To determine the pressure at which NaInSe2 (R-3m) attains a density of 5.286 g/cm³, within 0.020 g/cm³, a series of PBEsol calculations was carried out in Quantum ESPRESSO. Only the settings 0, 1, 2 and 4 GPa can be examined, as the runs are restricted to these values.

At 4 GPa, the initial run yields 5.592 g/cm³.
Because pressure raises the density, a result that is too high points to the side of the range where 1 GPa lies, and the run at that setting gave 5.281 g/cm³.
This lies within the tolerance, and the search ended there.
Interpolated between the runs, the setting for exactly 5.286 g/cm³ lies at about 1.05 GPa.